The target here is a pressure of 2.0 GPa for CdGa2Se4 (I-4), accepted within 0.2 GPa. Runs at different values of the isotropic strain are calculated with PBE in the unnamed plane-wave code until one meets it. Runs are available only at the following settings: -3, -2.25, -1.5 and -0.75 %.

The starting point is -2.25 %, and the result there is 2.5 GPa.

The current result is too high. Since compressing the lattice raises the pressure, the next setting is chosen on the side that corrects this, which is -1.5 %. It gives 1.6 GPa. Since -2.25 % and -1.5 % are neighbours among the available settings and their results bracket 2.0 GPa without either being within the tolerance, no setting satisfies the search. The best available is -1.5 %, at 1.6 GPa. Linear interpolation gives about -1.83 % for the target.